For CaAl2SnO6 (R32), we search for the pressure that gives a lattice parameter a of 5.1498 Å within 0.0040 Å. The runs use CHGNet 0.3.0+D3(BJ) in the chgnet package. Calculations are available only at 0, 5, 10 and 15 GPa.

The first run, at 0 GPa, gives 5.2349 Å. The value so far is too high. Since pressure usually shortens the lattice parameters, the next run uses 5 GPa. It gives 5.2018 Å. The last two runs suggest, by a straight line, about 12.9 GPa. The closest setting we can use is 15 GPa. It yields 5.1476 Å. This is within the tolerance of the target, so the search stops.